Target: a work function of 3.92 eV, within 0.03 eV. The candidates are 8 films that contain tin. Their work function is calculated one by one with PBE in the unnamed plane-wave code.

The mean nearest-neighbour distance of every candidate is known from earlier calculations. It is listed below.

```
candidate,crystal structure,film,mean nearest-neighbour distance (Å)
Mg2Sn2As3(11-20),R3m,4.0 Å,2.72
NiAuSn8(010),C222,17.5 Å,2.74
GeSn4C3(11-20),P3m1,5.6 Å,2.10
Sn3N4(0001),P6_3/m,8.7 Å,2.03
InSn(10-10),NiAs type,12.0 Å,3.06
CuAgSn(001),I4/mmm,12.8 Å,2.74
ZrPtSn(110),half-Heusler,13.6 Å,2.72
AlIn5Sn(100),–,"12 Å, Sn at the surface",3.05
```

Among films that contain tin, a larger mean nearest-neighbour distance mostly goes with a smaller work function. Earlier results show this. The choice of candidate follows from it.

1. First candidate: GeSn4C3(11-20). The calculation gives 4.44 eV.
2. The result is too high. Next comes Mg2Sn2As3(11-20), with a larger mean nearest-neighbour distance of 2.72 Å. Its value is 4.69 eV.
3. The value for Mg2Sn2As3(11-20) lies further off than before. Other things besides the mean nearest-neighbour distance matter. The search proceeds. With the value above the target, a candidate with a larger mean nearest-neighbour distance is needed, and InSn(10-10) (3.06 Å) gives 3.93 eV.

That is the crystal looked for. No further candidates are needed.